**Adjustment of biaxial strain in the (11-20) plane to obtain a prescribed volume per atom for CaSi2 (CdI2 type)**

It is to be determined at which biaxial strain in the (11-20) plane the volume per atom of CaSi2 (CdI2 type) reaches 19.96 Å³, within 0.03 Å³. This is answered by calculations with LDA in CP2K 2026.2. Only the settings -2.25, -1.5, -0.75 and 0 % are available for runs.

The first run is made at 0 % and gives 20.36 Å³. The value obtained so far is too high. Since stretching a crystal usually gives it more volume, the next run is made with -1.5 %, which gives 19.94 Å³. The search therefore ends, the target of 19.96 Å³ having been reached within the tolerance after two runs.